The pressure that gives TiIr3O8 (C2/m) a chosen volume per atom

Here, PBEsol calculations in GPAW 26.7.0 locate the pressure that gives TiIr3O8 (C2/m) a volume per atom of 10.17 Å³ to within 0.02 Å³. Runs are possible at 0, 2.5, 5 and 10 GPa only.

The first run, at 0 GPa, gives 10.52 Å³. The current value is too high. It is known that pressure lowers the volume per atom. This points the search to 2.5 GPa, and the run there gives 10.42 Å³.

By a linear estimate from the last two runs, the target lies at about 8.8 GPa. At the nearest setting, 10 GPa, the result is 10.17 Å³. With this result inside the tolerance, the search concludes after three runs.